The task is to find a crystal with a mean nearest-neighbour distance of 2.30 Å, within 0.04 Å. There are 16 crystals of space group R-3m to choose from. We calculate them one by one with PET-OMat-S in UPET.

Each candidate's mean atomic mass is known in advance. It is listed below.

\begin{tabular}{lr}
\hline
candidate & mean atomic mass (u) \\
\hline
Sn6SbAs3 & 106 \\
TiWC2 & 64 \\
KNdTe2 & 110 \\
NaLaS2 & 57 \\
ZrHf3C4 & 84 \\
Mn5Si2 & 47 \\
CaCu4As2 & 63 \\
VWN2 & 66 \\
GeSnN2 & 55 \\
MoSn3S8 & 59 \\
NbAgP2 & 66 \\
Cd2SbBr & 107 \\
Zr6TiN7 & 50 \\
AlIr & 110 \\
Ru3W2 & 134 \\
NaBiTe2 & 122 \\
\hline
\end{tabular}

Earlier results hold a useful hint for crystals of space group R-3m. Those with a higher mean atomic mass tend to have a larger mean nearest-neighbour distance. So the mean atomic mass guides the search.

First we calculate TiWC2. Its mean nearest-neighbour distance is 2.18 Å.

This lies below the target. So we move to a higher mean atomic mass. VWN2 has 66 u and gives 2.11 Å.

Against the rule of thumb, VWN2 takes us away from the target. The mean atomic mass is not the only factor. The search continues. Since the result falls short of the target, ZrHf3C4 follows, its mean atomic mass being higher at 84 u. The result is 2.33 Å.

With this crystal the search is complete.